The aim is an effective hole mass of 0.415 mₑ (within 0.030 mₑ) among 13 crystals that contain magnesium. PBEsol calculations in Quantum ESPRESSO 7.5 treat one candidate at a time. Prior to these calculations, the geometries were relaxed using PBE. Previously calculated values of the band gap for all candidates are collected in the table that follows.

```
candidate	band gap (eV)
CaMgZnN2 (P2/c)	1.24
MgZnCd2Te3Se (Pm)	0.79
MgZn3O4 (Cm)	1.19
MgZnCdTe3 (P3m1)	0.81
Ba2Li2Mg2O5 (P-3m1)	1.73
Mg3Cd3Se5S (P3m1)	0.99
MgZnCdS3 (P3m1)	1.47
MgGeN2 (Pna2_1)	2.59
MgZn2TeS2 (Imm2)	0.94
MgZnCdSe3 (P3m1)	0.83
Mg4HfN4 (P-43m)	2.24
Mg2Cd2Te3Se (Pmm2)	1.07
SrMgZnN2 (P2/c)	1.01
```

Earlier results for crystals that contain magnesium indicate that those with a larger band gap mostly have a larger effective hole mass, which is used to guide the search.

First in line is SrMgZnN2, with an effective hole mass of 0.351 mₑ. Next is Mg2Cd2Te3Se, whose band gap of 1.07 eV is larger. Its result is 0.281 mₑ. For Mg2Cd2Te3Se, the value departs from the target despite the guidance from band gap. Other factors evidently matter, and the search goes on. A larger band gap is needed, and CaMgZnN2 (1.24 eV) is calculated next, returning 0.401 mₑ. Matching the target of 0.415 mₑ, this crystal is the one sought, found after three runs.